Zr (hcp): determination of the pressure required for a specified density

At what pressure does Zr (hcp) have a density of 6.730 g/cm³, within 0.020 g/cm³? This is determined by calculation, using EAM in LAMMPS 22 Jul 2025. Only the settings 0, 2, 4 and 6 GPa are available for calculation.

The first run, at 0 GPa, gives 6.473 g/cm³.

The result stands too low, and pressure raises the density. On that basis 4 GPa is chosen next and gives 6.720 g/cm³. This meets the target of 6.730 g/cm³ within tolerance. The search is complete after two runs.